Target: an effective hole mass of 1.26 mₑ, within 0.06 mₑ, among 17 crystals of two elements. Each candidate is calculated in turn with r2SCAN+rVV10 in the unnamed plane-wave code. Earlier calculations give the band gap of each candidate, listed below.

| candidate | structure | band gap (eV) |
|---|---|---|
| Si3N4 | P6_3/m | 4.96 |
| SnS2 | CdI2 type | 1.73 |
| PbO | P6_3mc | 1.83 |
| InSe | P6_3/mmc | 0.85 |
| CS2 | Pa-3 | 3.37 |
| PbS | rock salt | 0.59 |
| MoTe2 | P6_3/mmc | 0.87 |
| GeS2 | P6_222 | 1.34 |
| Bi2Te3 | R-3m | 0.67 |
| NiO2 | CdI2 type | 1.26 |
| WS2 | P6_3/mmc | 1.13 |
| CS2 | Pnma | 3.01 |
| BP | zinc blende | 1.38 |
| PbS | Cmcm | 1.33 |
| Te2C | Pa-3 | 1.38 |
| MgS | wurtzite | 4.11 |
| GeSe2 | P6_222 | 0.47 |

Among crystals of two elements, a larger band gap has mostly gone with a larger effective hole mass in earlier results. The search uses this as a guide.

The first candidate is Te2C, with an effective hole mass of 0.66 mₑ. Too low, so we move to a larger band gap: PbO, with 1.83 eV, gives 1.26 mₑ. This is within tolerance of the target, 1.26 mₑ, so this crystal is the one sought. The search took two runs.